## Which biaxial strain in the (0001) plane brings Sr2IBrCl2 (R3m) to the target band gap?

Here we search for the biaxial strain in the (0001) plane at which the band gap of Sr2IBrCl2 (R3m) equals 4.212 eV to within 0.008 eV, using PBEsol in GPAW. The geometries come from an earlier relaxation with PBE. Calculations are only available at the following settings: 0, +1.2, +2.4 and +3.6 %.

To begin with, we calculate at 0 % and get 4.093 eV.

A first run at the outermost setting gave a value that was too low. The only way to go from there is toward the other end, so we tried +1.2 % next and got 4.153 eV.

From a straight line through the two latest points, the target should lie near +2.4 %. At +2.4 %, the nearest available setting, we get 4.207 eV.

That is inside the tolerance for a target of 4.212 eV, so we stop after three runs.